This section follows a search through 10 crystals of space group P6_3mc that contain tellurium for a formation energy of -0.96 eV/atom, with a tolerance of 0.02 eV/atom, where each candidate was calculated in turn with PBE in GPAW. The following table gathers the mean nearest-neighbour distance of the candidates, taken from earlier calculations.

| candidate | mean nearest-neighbour distance (Å) |
|---|---|
| CaGa2GeTe | 2.71 |
| Cd3Te2Se | 2.77 |
| ZnTe | 2.67 |
| K6ZnTe4 | 3.17 |
| Zn3Te2Se | 2.58 |
| Cd4Te3Se | 2.75 |
| HgZnTe2 | 2.72 |
| K6HgTe4 | 3.25 |
| K6MgTe4 | 3.22 |
| K6CdTe4 | 3.24 |

Earlier results for crystals of space group P6_3mc that contain tellurium show that those with a larger mean nearest-neighbour distance mostly have a lower formation energy, and this guided the choice of candidates. The first candidate is K6MgTe4, whose formation energy comes out as -1.05 eV/atom. To raise the value, the search moves to a smaller mean nearest-neighbour distance and takes K6ZnTe4 (3.17 Å), which gives -0.97 eV/atom. This is the crystal the search was looking for, so no further candidates were examined.